The study searches 10 crystals of space group R3m that contain tellurium for one with an effective electron mass of 0.083 mₑ, within 0.006 mₑ. We compute the effective electron mass for one candidate after another, using PBEsol in VASP.

Previous calculations supply the minimum direct gap for each candidate, listed here.

```
candidate	minimum direct gap (eV)
KGaTeS	0.67
CdPb4Te4S	0.57
GePbTeS	0.41
LiGaTeS	1.47
Mg5TeS4	1.07
Be2Cd3Te5	1.05
Mg4TeSe3	1.47
NaGaTeS	0.85
BeCd4Te5	0.88
NbCu3Te3Se	1.41
```

The search draws on earlier results for crystals of space group R3m that contain tellurium, in which the effective electron mass is mostly larger where the minimum direct gap is larger.

Our first calculation, on Be2Cd3Te5, returns 0.111 mₑ.

Too high. The next candidate, BeCd4Te5, has a smaller minimum direct gap (0.88 eV) and yields 0.082 mₑ.

This crystal meets 0.083 mₑ, and the search concludes.